Which of 13 point defects in crystals that contain molybdenum has a change in volume per atom of 0.84 %, within 0.09 %? To find out, we calculate the change in volume per atom with PET-MAD-S 1.6+D3(BJ) in UPET for one candidate after another.

The table below lists the distance to the site's neighbours of each candidate, taken from earlier calculations.

```
candidate  crystal structure                                                              defect  mean distance to neighbours (Å)
Mo4Se5S3                P3m1                                           P-doped, cell of 36 atoms                            2.426
WMoTe2Se2               Imm2                                                               25% P                            2.418
WMo3S8                  Pmm2                                                            16.7% Cr                            2.332
WMoP2Cl2                P3m1                                          Se-doped, cell of 24 atoms                            2.510
WMo3Se5S3               P3m1                                                             11.1% N                            2.031
Mo4Se7S                 P3m1                                          Te-doped, cell of 36 atoms                            2.702
Mo4Te3Se5               P3m1                                          Sb-doped, cell of 36 atoms                            2.737
WMoO4                  P-6m2  Ta-doped, +2% biaxial strain in the (0001) plane, cell of 24 atoms                            2.077
W3MoTe8                 Pmm2                                          Br-doped, cell of 24 atoms                            2.573
MoTeSe                 P-6m2                                           P-doped, cell of 24 atoms                            2.396
WMoTe2S2                P3m1                                           P-doped, cell of 24 atoms                            2.421
W3MoSe4S4                 Pm                                          Cl-doped, cell of 24 atoms                            2.491
WMoSe2S2               P-6m2                                           V-doped, cell of 24 atoms                            2.464
```

We rely on a trend seen in earlier results for point defects in crystals that contain molybdenum. Those with a larger distance to the site's neighbours mostly have a larger change in volume per atom. Starting with Br-doped W3MoTe8, we obtain -0.92 %. The value lies below the target. The next candidate, Sb-doped Mo4Te3Se5, has a larger distance to the site's neighbours of 2.737 Å and yields 0.79 %. This crystal meets the target of 0.84 %, and the search stops after two runs.